**The work function of films that contain silver: looking for a match**

Here we ask which of 12 films that contain silver comes within 0.04 eV of a work function of 4.71 eV. Calculations with PBE in Quantum ESPRESSO 7.5 are run for one candidate after another. Earlier calculations provide the mean nearest-neighbour distance of every candidate, as listed here.

```
candidate        crystal structure                     film  mean nearest-neighbour distance (Å)
Ag2PdO2(010)                  Immm                    4.6 Å                                2.153
InCuAgPd(11-20)               P3m1                    9.1 Å                                2.602
Zn3CuAg(11-20)                P3m1                    8.5 Å                                2.545
Al2CuAg(100)                  Imm2                    5.8 Å                                2.530
Al2CuAgPt(001)                   –   9 Å, Pt at the surface                                2.507
In4NiAg(100)                  I422                    6.8 Å                                2.665
Ni2Ag3(001)                      –  10 Å, Ni at the surface                                2.703
InAgAu3(11-20)                P3m1                    9.2 Å                                2.787
Al2CuAg2(001)                    –   9 Å, Ag at the surface                                2.650
Ag2F(11-20)              CdI2 type                    6.1 Å                                2.452
In2Ag(0001)                      –   7 Å, In at the surface                                2.917
Y3CuAg(100)                      –   8 Å, Cu at the surface                                2.890
```

Among films that contain silver, a larger mean nearest-neighbour distance usually goes with a smaller work function, according to earlier results. This helps us decide which candidate to try next. The first candidate is Al2CuAg(100), and its work function comes out at 4.09 eV. The value lies below the target, so we turn to Ag2PdO2(010), whose mean nearest-neighbour distance of 2.153 Å is smaller. It comes out at 5.03 eV. Too high. The next candidate should have a larger mean nearest-neighbour distance, so we pick Ag2F(11-20), with 2.452 Å, and get 4.71 eV. With that, this crystal meets the target of 4.71 eV, and no further candidates need checking.